This section searches 15 crystals that contain molybdenum for a formation energy of -0.341 eV/atom, within 0.050 eV/atom. Each candidate is calculated in turn with PBEsol in VASP.

Previous calculations provide the mean nearest-neighbour distance of all candidates. The table below lists them.

| candidate | mean nearest-neighbour distance (Å) |
|---|---|
| W2MoSi6 (Fmmm) | 2.59 |
| Ta3Mo3C2N (P3) | 2.10 |
| WMoC2 (Pmm2) | 2.19 |
| NbMo3Si3Ge (Pm) | 2.52 |
| In4Mo (Immm) | 2.77 |
| HfTiMoN3 (P3m1) | 2.15 |
| Hf2WMo2C5 (R-3m) | 2.20 |
| Ni4WMo3S16 (C2) | 2.27 |
| Mg2MoAs2F (P-6m2) | 2.22 |
| TiAl3Co3Mo (R-3m) | 2.58 |
| Zr3Mo2N5 (R-3m) | 2.21 |
| Ga2Mo3 (P4/mbm) | 2.52 |
| CoWMo2Si8 (Immm) | 2.53 |
| HfTiMo2N2 (Pm) | 2.10 |
| Cu2Ir2W3Mo (Pm) | 2.66 |

Within crystals that contain molybdenum, the formation energy is mostly higher where the mean nearest-neighbour distance is larger. This rule from earlier results directs the search.

The first run is for HfTiMo2N2. It gives -1.026 eV/atom. This result is too low. A crystal with a larger mean nearest-neighbour distance is therefore next. This is NbMo3Si3Ge, with a mean nearest-neighbour distance of 2.52 Å. It gives -0.302 eV/atom. This is within the tolerance. This crystal is the one sought.